A wanted effective hole mass sought among crystals of space group R3m

Among 13 crystals of space group R3m, one with an effective hole mass of 0.295 mₑ, within 0.006 mₑ, is sought. The effective hole mass is calculated for one candidate after another with LDA in SIESTA.

Earlier calculations give the following values of the band gap for the candidates.

| candidate | band gap (eV) |
|---|---|
| Al4As3P | 1.31 |
| ZnHg2PbTe4 | 0.50 |
| Ga2In3AsP4 | 0.53 |
| Ga4TeSe2S | 0.51 |
| Al5B2Sb2As5 | 0.79 |
| Zn5Te2SeS2 | 0.35 |
| ScGeBiTe4 | 0.48 |
| Sc2Te2Se | 0.35 |
| Al3Ga2AsP4 | 1.27 |
| MgPbTeSe | 0.41 |
| MgHgS2 | 0.81 |
| InSbS3 | 0.59 |
| ZnCd3Te3Se | 0.42 |

Among crystals of space group R3m, a larger effective hole mass is mostly seen where the band gap is larger, according to earlier results. This guides the selection.

ZnHg2PbTe4 is calculated first and yields 0.214 mₑ. This is too low, so a crystal with a larger band gap is taken next: MgHgS2, with 0.81 eV. It gives 0.262 mₑ. The result falls short of the target, and a candidate with a larger band gap is therefore chosen, namely Al3Ga2AsP4 (1.27 eV). It yields 0.298 mₑ. The crystal sought is thus found after three runs.